The task is to find which of 16 crystals that contain thorium has a shear modulus of 59.96 GPa, to within 2.00 GPa. The shear modulus is calculated for one candidate at a time with r2SCAN in VASP.

Earlier calculations give the following values of formation energy for the candidates.

| candidate | structure | formation energy (eV/atom) |
|---|---|---|
| ThLaAg4 | P6/mmm | −0.22 |
| ThAg2 | P6/mmm | −0.17 |
| ThP | CsCl type | −1.30 |
| ThAu | Cmcm | −0.69 |
| ThRu2Ge2 | I4/mmm | −0.75 |
| ThPb3 | Cu3Au type | −0.33 |
| ThY3 | Cu3Au type | 0.05 |
| Th2AsPTe2 | P-4m2 | −1.35 |
| Th3Y | Cu3Au type | 0.04 |
| ThOs2Ge2 | I4/mmm | −0.52 |
| ThGeO4 | I4_1/amd | −3.06 |
| ThRh3 | Cu3Au type | −0.74 |
| ThNCl | P4/nmm | −2.47 |
| Th2SiGeO8 | I-4m2 | −3.37 |
| ThPt3 | Cu3Au type | −1.13 |
| ThSiO4 | I4_1/amd | −3.68 |

Earlier results for crystals that contain thorium show that those with a higher formation energy mostly have a lower shear modulus. This guides the choice of candidates. Th3Y was calculated first and gives 34.39 GPa. Next comes ThP, chosen for its lower formation energy of −1.30 eV/atom because the last result was too low, and it yields 39.51 GPa. The value falls short of the target. We therefore moved to ThNCl, whose formation energy is lower at −2.47 eV/atom, and obtained 44.74 GPa. This is below the target, so a crystal with a lower formation energy was chosen next: Th2SiGeO8, whose formation energy is −3.37 eV/atom. It gives 58.58 GPa. This is the crystal sought, and the search ends after four runs.